Task: find the biaxial strain in the (0001) plane at which AlGa2As3 (P3m1) has a density of 4.77 g/cm³ ± 0.01 g/cm³, using GFN1-xTB in tblite. Calculations are limited to the settings -1.5, 0, +1.5 and +3 %.

We start at +3 % and obtain 4.47 g/cm³. So far the result is too low, and stretching a crystal usually lowers its density. The search therefore moves to 0 % and obtains 4.66 g/cm³.

A straight line through the last two results points to roughly -1.7 %. We take -1.5 %, the nearest setting available, and get 4.76 g/cm³. The result is close enough to 4.77 g/cm³, and the search ends here.